## Search among crystals that contain tungsten for a given formation energy

Among 10 crystals that contain tungsten, a crystal with a formation energy of -0.3446 eV/atom is sought, within a tolerance of 0.0200 eV/atom. Each candidate is calculated in turn, with PBE+D3(BJ) in GPAW. The table below lists the volume per atom of the candidates, taken from previous calculations.

```
candidate          volume per atom (Å³)
WMoSeS3 (Cm)                       17.9
WMoTe3S (Pmn2_1)                   22.5
WMo2Se3S3 (Cm)                     18.5
WMo2SnSe8 (P-6m2)                  20.9
W3SnSe5S3 (P3m1)                   20.0
W2SeS3 (Pmm2)                      18.0
NbWSeS3 (P3m1)                     18.6
VW3S8 (P-6m2)                      17.2
WSi2 (I4/mmm)                      13.3
V2WMoO10 (P-4)                     13.5
```

The choice is guided by a trend seen in earlier results for crystals that contain tungsten: where the volume per atom is larger, the formation energy is mostly higher as well.

The first calculation, for WSi2, yielded -0.4660 eV/atom. The result falls short of the target. The next candidate is therefore V2WMoO10, whose volume per atom is larger at 13.5 Å³. Its result was -2.1312 eV/atom. For V2WMoO10, the result moved in the wrong direction. This shows that the volume per atom is not all that matters. The search continues with the remaining candidates. As the value is too low, the search moved to a larger volume per atom, choosing WMoTe3S (22.5 Å³). The calculation gave -0.3333 eV/atom. This identifies the crystal in question, and no further candidates were examined.